Tuning the density of Ru4Ge3Sn (R3) by biaxial strain in the (0001) plane

The task is to find the biaxial strain in the (0001) plane at which the density of Ru4Ge3Sn (R3) reaches 9.76 g/cm³, within 0.02 g/cm³. This is determined by calculations with MACE-MPA-0 in MACE. Permitted settings for the runs: 0, +0.8, +1.6 and +2.4 %.

Run 1 at +0.8 % gives 9.91 g/cm³. The last value is too high. Because stretching a crystal usually lowers its density, the search moves to +2.4 %. The result there is 9.69 g/cm³. The linear estimate is +1.89 %. The next run is therefore at +1.6 %, and it gives 9.80 g/cm³. The target of 9.76 g/cm³ falls between the results for +1.6 % and +2.4 %, which are neighbouring settings, but neither result is within the tolerance. No available setting meets the target. The nearest result is 9.80 g/cm³, from +1.6 %. A straight line between the two results gives 9.76 g/cm³ at about +1.89 %.